Search over pressure for a chosen density of Zr2HfO6 (I4/mmm)

This section searches for the pressure at which Zr2HfO6 (I4/mmm) has a density of 7.53 g/cm³, within 0.01 g/cm³. The runs use BLYP in VASP. At present, the runs are limited to 0, 1.5, 3, 4.5 and 6 GPa.

A first calculation at 0 GPa yields 7.39 g/cm³.
The value so far is too low. Since pressure raises the density, the next run uses 3 GPa, which gives 7.48 g/cm³.
By a linear estimate from the last two runs, the target lies at about 4.7 GPa. Running at 4.5 GPa, the nearest available setting, gives 7.53 g/cm³.
With the target of 7.53 g/cm³ met within the tolerance, the search ends.